Goal: find which of 13 crystals that contain silicon has a minimum direct gap of 2.306 eV, within 0.200 eV. We calculate the minimum direct gap one candidate at a time with PBE in VASP. The crystal structures were relaxed beforehand with PBEsol. The candidates with their known mean atomic mass:

\begin{tabular}{lrr}
\hline
candidate & structure & mean atomic mass (u) \\
\hline
SiGe5 & Imm2 & 65.2 \\
SrSiN2 & P2\_1/c & 35.9 \\
SiCO4 & P2 & 17.3 \\
SiGe2SnO8 & Cmm2 & 35.0 \\
SiGe3 & C2/m & 61.5 \\
ZrSiO4 & P2 & 30.6 \\
Si2Ge & P-3m1 & 42.9 \\
SiGe5 & I-4m2 & 65.2 \\
HfSiO4 & C2/m & 45.1 \\
Si3GeO8 & P3 & 23.7 \\
HfNiSi & half-Heusler & 88.4 \\
Ge2SiN4 & Imma & 32.8 \\
TiSiC2 & R3m & 25.0 \\
\hline
\end{tabular}

Earlier work on crystals that contain silicon suggests a rule of thumb: where the mean atomic mass is higher, the minimum direct gap is mostly smaller. We follow it here.

1. We started with SiGe2SnO8. Its minimum direct gap comes out at 1.798 eV.
2. That falls short. Trying a lower mean atomic mass with ZrSiO4 (30.6 u) gives 4.774 eV.
3. Drawing a straight line through the two latest points suggests a mean atomic mass near 34.2 u. So next is Ge2SiN4 (32.8 u): 2.437 eV.

This is the crystal we were looking for, found after three runs.